This section looks for the share of Au replaced by Co at which the lattice parameter c of ThAu2 (P6/mmm) is 3.54 Å, within 0.03 Å. All runs use r2SCAN in the unnamed code. Calculations can be carried out only at the following settings: 0, 25, 50 and 75 %.

Starting at 75 %, the result is 3.95 Å. With the first run at the end of the available range and its result too high, all remaining candidates lie on one side. 50 % is tried next and gives 3.82 Å. Since the last step was too small, the next run goes further, to 25 %, and gives 3.55 Å. This meets the target of 3.54 Å within the tolerance, and no further runs are needed after three runs.